We sought the biaxial strain in the (0001) plane at which the density of YSc2N3 (P-3m1) reaches 4.881 g/cm³, within 0.005 g/cm³, using SevenNet-l3i5 calculations in SevenNet. Runs are available at -0.5, 0, +0.5 and +1 % and at no other settings.

The first run, at +1 %, gives 4.777 g/cm³.

The value obtained so far is too low. Since stretching a crystal usually lowers its density, the next run was made at +0.5 %, which gives 4.812 g/cm³.

The last two values, joined by a straight line, point to about -0.49 %. Since -0.5 % is the closest available setting, it was used next and gives 4.884 g/cm³.

As this falls within the tolerance, the search stops, having taken three runs in total.